For ReMo3S8 (Imm2), the strain along [100] under uniaxial stress is changed until the transverse strain is -0.3 %, within 0.1 %. All runs are done with LDA in SIESTA. Only the values -2.4, -1.2, +1.2 and +2.4 % can be sampled in the calculations.

The first run, at +2.4 %, gives -0.6 %. The value is too low at this point. We moved to +1.2 %, since a crystal that is stretched in one direction usually shrinks across it. The new value is -0.3 %. This result lies close enough to the target of -0.3 %. The search stops after two runs.